The search looks among 9 films that contain magnesium for one with a surface energy of 2.331 J/m², to within 0.050 J/m². Candidates are calculated one after the other with MACE-MPA-0 in MACE. Earlier calculations give the mean nearest-neighbour distance of each candidate, as listed below.

| candidate | crystal structure | film | mean nearest-neighbour distance (Å) |
|---|---|---|---|
| Mg3SnPb2Se6(010) | C2/m | 6.2 Å | 2.759 |
| Mg2CdO3(010) | Immm | 4.5 Å | 2.171 |
| BaMgGe(100) | P4/nmm | 4.6 Å | 2.888 |
| MgCdSeS(11-20) | R3m | 6.2 Å | 2.486 |
| MgTa2O6(001) | P4_2/mnm | 4.6 Å | 1.892 |
| MgAlInO4(11-20) | R3m | 6.6 Å | 1.925 |
| MgZnCdTe3(11-20) | P3m1 | 4.5 Å | 2.688 |
| MgGeO3(0001) | R-3 | 13.8 Å | 1.915 |
| MgHf2O5(001) | Cmcm | 10.5 Å | 1.979 |

In earlier results for films that contain magnesium, mean nearest-neighbour distance and surface energy have mostly moved in opposite directions, a larger mean nearest-neighbour distance going with a lower surface energy. This helps decide which candidate to try.

Starting with MgHf2O5(001), the surface energy comes out at 1.626 J/m². To bring the value up, a crystal with a smaller mean nearest-neighbour distance is chosen: MgTa2O6(001), at 1.892 Å. It gives 2.322 J/m². The search ends with MgTa2O6(001), whose value of 2.322 J/m² is close enough to 2.331 J/m², after two runs.